### Finding the strain along [100] under uniaxial stress at which TiFe2O5 (Cmcm) reaches a given uniaxial stress

The task is to determine at which strain along [100] under uniaxial stress the uniaxial stress of TiFe2O5 (Cmcm) comes to 2.151 GPa within 0.400 GPa. Each run is a PBE calculation in VASP 6.6.1. The setting cannot be varied freely here, because results can be obtained at -3, -1.5, +1.5 and +3 % and at no other values.

We begin at +3 % and obtain 4.214 GPa. At this stage the value is too high. It is known that more stretching needs more tensile stress, and so the setting -1.5 % should bring the value closer to the target. The run gives -2.230 GPa. From a linear estimate through the last two runs, the target should lie near +1.6 %. The closest setting on offer is +1.5 %, which gives 2.176 GPa. Since this is close enough to the target of 2.151 GPa, no further runs are needed.